The aim here is to find, among 11 crystals with the fluorite structure, one with an elastic constant C44 of 47.02 GPa to within 3.00 GPa. Each candidate gets its own PET-MAD-S 1.6 calculation in UPET, one after the other.

From previous calculations we know the volume per atom for every candidate. Here they are:

```
candidate	volume per atom (Å³)
CaCl2	25.07
BaCl2	32.95
SnF2	16.33
BiO2	13.57
SrCl2	28.44
ZrO2	10.94
PtSn2	22.67
LaH2	15.22
TiO2	9.21
BaI2	47.59
LuH2	10.28
```

We lean on earlier results for crystals with the fluorite structure, in which a larger volume per atom mostly goes together with a lower elastic constant C44.

Our first calculation, for BiO2, gives 53.60 GPa. To bring the value down to the target, we chose a crystal with a larger volume per atom, namely LaH2 at 15.22 Å³. The result is 45.02 GPa. With that, we have found the crystal we wanted, and no further candidates need checking.